The question is which of 10 crystals that contain sodium has a formation energy of −2.7844 eV/atom, within 0.1000 eV/atom. We calculate the formation energy one candidate at a time, with PBEsol in Quantum ESPRESSO. The following table lists the volume per atom for each candidate, taken from earlier calculations.

```
candidate	structure	volume per atom (Å³)
Na3LiC2O6	Cm	11.4
NaCuO	I4/mmm	15.0
NaPF6	Fm-3m	15.2
NaScO2	I4_1/amd	11.2
NaLaPb2O6	P4/mmm	14.9
Na2NbBiO6	R-3	12.5
NaPb3	Cu3Au type	28.4
KNa3Br2O	Immm	24.4
Na2ZnGeO4	C222_1	13.5
NaAg2Sb	Heusler	20.0
```

Earlier results for crystals that contain sodium show that those with a larger volume per atom mostly have a higher formation energy, and this guides the choice. First we calculate Na3LiC2O6 and obtain −1.7721 eV/atom. The result exceeds the target. Next comes NaScO2, with a smaller volume per atom of 11.2 Å³, and it gives −2.8419 eV/atom. This crystal satisfies the requirement, and we can stop after two runs.